Runs with PBE+D3(BJ) in VASP 6.6.1 determine at which biaxial strain in the (111) plane the volume per atom of InAg3 (Cu3Au type) comes to 17.929 Å³, within 0.020 Å³. The available settings are limited to -0.8, 0, +0.8 and +1.6 %.

At 0 %, the first run yields 18.009 Å³.
The value so far is too high. Since stretching a crystal usually gives it more volume, the next setting is −0.8 %, which gives 17.918 Å³.
With the target of 17.929 Å³ met within tolerance, no further run is needed. The search took two runs.
Between the runs, the interpolated setting for exactly 17.929 Å³ is about −0.703 %.